## A worked example: the formation energy of TaMoN2 (P-6) as a function of the share of Mo replaced by W

Using PBEsol in VASP, we will search for the share of Mo replaced by W at which the formation energy of TaMoN2 (P-6) comes to -0.922 eV/atom, allowing a deviation of 0.005 eV/atom. Before you choose, check which settings are available. The calculations exist only for 0, 33.3, 66.7 and 100 %.

Our first try is at 66.7 %, and it gives -0.864 eV/atom. That is too high. With only one run, we do not yet know which way to go, so a second run is made at 100 %. It gives -0.832 eV/atom. From the last two runs, a linear estimate puts the target at roughly 6 %. We take 0 %, the nearest available setting, and obtain -0.924 eV/atom. This result is close enough to the target of -0.922 eV/atom, and the search stops here after three runs.